We want to find the biaxial strain in the (001) plane at which Li3Ag3Sn2 (Pmm2) has an in-plane stress of 2.02 GPa, to within 0.20 GPa. The calculations are done with PBEsol in the unnamed code. For this question, only the settings -2, -1, +1 and +2 % are open to us in the runs.

At -1 %, the first calculation gives -1.03 GPa. Known from physics: more stretching needs more tensile stress. With the current value too low, the search moves to +1 % and obtains 1.02 GPa. Drawing a straight line through the last two results, we expect the target near +2.0 %. The closest setting we can use is +2 %. It gives 1.96 GPa. With this, the target of 2.02 GPa is met within the tolerance, and the search stops.